# Cr2FeS4 (spinel): setting the volume per atom by pressure

Target: a volume per atom of 16.933 Å³ ± 0.070 Å³ for Cr2FeS4 (spinel), by adjusting the pressure. Calculations: PBE, VASP. Settings available for runs: 0, 2, 4 and 8 GPa. Intermediate values are not covered.

The search begins at 0 GPa, with a result of 17.305 Å³. The current result is too high, and pressure lowers the volume per atom. The search therefore moves to 4 GPa and obtains 16.530 Å³.

A straight line through the last two runs reaches the target at about 1.9 GPa. The nearest available setting is 2 GPa, which gives 16.918 Å³. This meets the target of 16.933 Å³ within tolerance, and the search ends after three runs in total.